### Searching crystals that contain aluminium for a chosen formation energy

Task: among 16 crystals that contain aluminium, find one whose formation energy is -0.9122 eV/atom, within 0.1000 eV/atom. The formation energy comes from PBEsol calculations in VASP, done one at a time. For each candidate, the mean nearest-neighbour distance is already known from previous calculations. The table lists these values.

```
candidate,structure,mean nearest-neighbour distance (Å)
Cr2AlSbSe6,R3,2.5354
Al2CO,P-4m2,1.9300
Al3CoCuPt,P4mm,2.5286
TaAlSn2O6,Fm-3m,2.0861
Al2Te3,I4_1md,2.6059
Al8Sn3C3,C2/m,2.1513
Al2O3,R-3c,1.8617
Al4Ni3Cu2Ir,P3m1,2.3930
HfAlN,Pmn2_1,2.0743
BaHfAl2O6,P4/mmm,1.9920
MgNbAl2O6,R32,1.8995
AlGa4In2P7,Imm2,2.4003
Y6ScAlN8,P2/m,2.3386
ScAl2Ga5O12,R3,1.9166
AlGaS3,Cm,2.2925
Al4GaN5,R3m,1.8978
```

Among crystals that contain aluminium, a larger mean nearest-neighbour distance mostly goes with a higher formation energy, according to earlier results. The search uses this as a guide.

BaHfAl2O6 is calculated first. The result is -2.9803 eV/atom. Too low. The search moves to a larger mean nearest-neighbour distance and takes Al3CoCuPt (2.5286 Å). Its result is -0.5994 eV/atom. Joining the last two results by a straight line suggests a mean nearest-neighbour distance of about 2.4581 Å. AlGa4In2P7, at 2.4003 Å, is the nearest remaining candidate and gives -0.3520 eV/atom. For AlGa4In2P7 the value went the wrong way, contrary to the rule of thumb. The mean nearest-neighbour distance alone does not decide the outcome, and the search continues. Since the value is too high, AlGaS3 is chosen next for its smaller mean nearest-neighbour distance, 2.2925 Å. It gives -0.8360 eV/atom. This is the crystal the search was aiming for.